## Screening crystals of two elements for a chosen estimated Vickers hardness

Among 12 crystals of two elements, we are looking for one with an estimated Vickers hardness of 5.5 GPa, within 0.2 GPa. We compute the estimated Vickers hardness for one crystal after another, using r2SCAN in the unnamed plane-wave code. The table below lists the mean nearest-neighbour distance for each candidate, taken from earlier calculations.

| candidate | mean nearest-neighbour distance (Å) |
|---|---|
| SiSn7 (P3m1) | 2.75 |
| Si7Sn (Pmm2) | 2.38 |
| GaAs (zinc blende) | 2.45 |
| Si7C (Pm) | 2.14 |
| SiGe7 (Pmn2_1) | 2.43 |
| AlN (wurtzite) | 1.89 |
| AlP (wurtzite) | 2.37 |
| GeSn (P2_1) | 2.59 |
| Si7Ge (Pm) | 2.36 |
| SiGe5 (P-3m1) | 2.43 |
| Sn5C3 (P-43m) | 2.33 |
| Si13C (R3) | 2.20 |

For crystals of two elements, earlier results suggest that a larger mean nearest-neighbour distance mostly goes with a lower estimated Vickers hardness. That tells us which candidate to try.

Starting with Si13C, the estimated Vickers hardness is 11.6 GPa. The result exceeds the target, so a larger mean nearest-neighbour distance is needed. GeSn has 2.59 Å and gives 5.4 GPa. That matches the target of 5.5 GPa, and we can stop after two runs.